At which biaxial strain in the (001) plane does the minimum direct gap of CsCdF3 (cubic perovskite) reach 4.441 eV, within 0.020 eV? We answer this with PBEsol calculations in VASP 6.6.1. We can only run the calculation at -2, -1, 0, +1 and +2 %. No other settings are available.

Our first calculation is at +2 %. It yields 4.126 eV. The first run already sat at an end of the range and came out too low. So the search can only move in one direction. We try 0 % next. It gives 4.335 eV. Fit a straight line to the last two points. It predicts the target at about -1.0 %. So we try -1 %, which gives 4.398 eV. By a straight line through the last two runs, the target lies near -1.7 %. The nearest setting is -2 %. It yields 4.447 eV. This meets the target. The search is over after four runs.

All runs described above are listed here in order.

```
strain (%)  minimum direct gap (eV)
2                             4.126
0                             4.335
-1                            4.398
-2                            4.447
```